Identification of a crystal with a specified effective electron mass among crystals of space group R3m that contain nitrogen

An effective electron mass of 0.24 mₑ, within 0.02 mₑ, is to be found among 14 crystals of space group R3m that contain nitrogen. Calculations with r2SCAN in VASP are carried out for one candidate at a time.

Values of the minimum direct gap are available from earlier calculations for all candidates and are summarised in the following table.

```
candidate    minimum direct gap (eV)
NaAsNCl                         2.05
Al4AsP2N                        0.33
GaB4N5                          3.40
ZrSi3GeSnN8                     1.41
YSc5In2N8                       1.68
YSc2AlN4                        1.76
NaCNO                           5.18
Al5B2N7                         4.45
GaBN2                           3.76
Ga5B2N7                         2.86
AlBN2                           4.62
AlGa4P4N                        0.61
AlIn4N5                         0.31
In5B2N7                         0.37
```

In earlier results for crystals of space group R3m that contain nitrogen, the effective electron mass mostly rises with the minimum direct gap, a larger minimum direct gap going with a larger effective electron mass. This trend guides the selection.

The first candidate is NaAsNCl, for which an effective electron mass of 0.53 mₑ is obtained.

A crystal with a smaller minimum direct gap is needed because the last value is too high. The choice falls on AlIn4N5 (minimum direct gap 0.31 eV), which gives 0.05 mₑ.

A straight line through the last two results places the target at a minimum direct gap of about 1.00 eV. Of the candidates left, AlGa4P4N comes nearest, with 0.61 eV, and it gives 0.17 mₑ.

A crystal with a larger minimum direct gap is needed because the last value is too low. The choice falls on ZrSi3GeSnN8 (minimum direct gap 1.41 eV), which gives 0.23 mₑ.

After four runs, ZrSi3GeSnN8 is found to meet the target, with 0.23 mₑ.